# Finding the biaxial strain in the (0001) plane that gives ZrSiC2 (P6_3mc) the wanted density

Using PBEsol in Quantum ESPRESSO, we look for the biaxial strain in the (0001) plane at which the density of ZrSiC2 (P6_3mc) equals 4.56 g/cm³ to within 0.01 g/cm³. Keep in mind that calculations are available only at -3, -2, -1 and 0 %, so the answer has to be one of these settings.

A first run at 0 % gives 4.53 g/cm³. So far the result is too low. Recall that stretching a crystal usually lowers its density. Following that, we try -2 % next and obtain 4.67 g/cm³. The target lies between the results at -2 % and 0 %, so we try -1 %, which lies between them. It gives 4.60 g/cm³. We have run out of settings. The results for -1 % and 0 %, two neighbours in the list, bracket the target of 4.56 g/cm³, but each misses it by more than the tolerance allows. The nearer one is 0 % with 4.53 g/cm³. Linear interpolation between the two suggests a value of about -0.4 % would hit the target.